Which of 13 crystals that contain phosphorus comes to a formation energy of −0.24 eV/atom, give or take 0.03 eV/atom? To find out, SevenNet-l3i5 calculations in SevenNet 0.13.0 are run for one candidate at a time.

Earlier calculations give the volume per atom of each candidate, as listed in the table below.

| candidate | volume per atom (Å³) |
|---|---|
| Rb2Cd8As3P3 (P2/m) | 27.5 |
| Cd4SiGe3As4P4 (P1) | 24.4 |
| Ti2PBr (P-6m2) | 16.6 |
| Nb6P5C (P2/m) | 15.7 |
| AlIn4As4P (Cm) | 27.7 |
| GaTlAsP (R3m) | 26.0 |
| LuNi4P2 (P4_2/mnm) | 12.7 |
| Mn3Ni3BiP2 (P-6) | 13.4 |
| InPt5P (P4/mmm) | 16.2 |
| In4BiAsP2 (R3m) | 30.4 |
| In2AsP (Pm) | 28.0 |
| Al3Ga2In2P7 (I-4m2) | 22.4 |
| CdGeP2 (I-42d) | 23.2 |

For crystals that contain phosphorus, earlier calculations indicate that where the volume per atom is larger, the formation energy is mostly higher as well. This trend steers the search. The search opens with Mn3Ni3BiP2, for which the result is −0.28 eV/atom. The value is too low, which points to a larger volume per atom. The next choice, Nb6P5C at 15.7 Å³, yields −0.77 eV/atom. The rule of thumb fails for Nb6P5C, whose result lies further from the target than before. Evidently the volume per atom is not the only factor, and the search proceeds. To bring the result up, a crystal with a larger volume per atom is needed, and Rb2Cd8As3P3, with a volume per atom of 27.5 Å³, gives −0.22 eV/atom. The value is close enough to the target of −0.24 eV/atom, so the search ends with this crystal.